# Finding the biaxial strain in the (0001) plane at which Al4GaN5 (R3m) reaches a wanted density

This search targets a density of 3.966 g/cm³ (within 0.010 g/cm³) for Al4GaN5 (R3m), varying the biaxial strain in the (0001) plane. All runs use PBEsol in VASP 6.6.1. Runs can be performed at -1.6, -0.8, 0, +0.8 and +1.6 %, but not at any intermediate setting.

Starting at 0 %, we obtain 3.858 g/cm³. The result so far is too low. Since stretching a crystal usually lowers its density, we move to -0.8 %, which gives 3.909 g/cm³. Fitting a straight line to the last two runs gives about -1.69 %. Running at -1.6 %, the nearest setting, yields 3.960 g/cm³. This lies within the tolerance, which completes the search.